**Controlling the minimum direct gap of Ga6AsN5 (P31m) through the biaxial strain in the (0001) plane**

The question is at which biaxial strain in the (0001) plane the minimum direct gap of Ga6AsN5 (P31m) reaches 1.031 eV, within 0.008 eV. Calculations with PBEsol in Quantum ESPRESSO provide the answer. Only the settings -1.2, 0, +1.2 and +2.4 % can be examined, as the runs are restricted to these values.

The value obtained at 0 %, the starting point, is 0.995 eV. To learn how the value responds, a second run at +1.2 % follows the first, too low, result. It gives 0.939 eV. A straight line through the last two results reaches the target at about -0.8 %. The nearest available setting is -1.2 %, which gives 1.030 eV. This lies within the tolerance, and the search ended there.